Which biaxial strain in the (0001) plane brings the mean nearest-neighbour distance of Sn3Se5S (R3) to 2.679 Å within 0.001 Å? Runs with PBE+D3(BJ) in VASP 6.6.1 answer this. The available settings are -1.5, -0.75, 0, +0.75 and +1.5 %. No other settings can be run.

A first calculation at 0 % returns 2.671 Å. So far the result is too low. We know that stretching a crystal usually moves its atoms apart. This points to +0.75 %, which gives 2.679 Å. The result meets the tolerance. We stop here.